So here's the problem: for Zr2HfO6 (P-3m1), what pressure gives a density of 7.85 g/cm³, to within 0.01 g/cm³? We'll work it out with PBE calculations in VASP. Runs exist for 0, 2, 4 and 8 GPa. Those are the only settings we can pick from.

We start at 0 GPa and get 7.61 g/cm³. The current value is too low. It is known that pressure raises the density. Following that, the next setting is 2 GPa, with a result of 7.68 g/cm³.

A straight line through the last two results hits the target at roughly 6.9 GPa. The nearest setting to that is 8 GPa, which gives 7.85 g/cm³. That meets the target of 7.85 g/cm³ within the tolerance. The search took three runs in total.

To keep track, the table below lists every run so far in the order it was carried out.

```
pressure (GPa),density (g/cm³)
0,7.61
2,7.68
8,7.85
```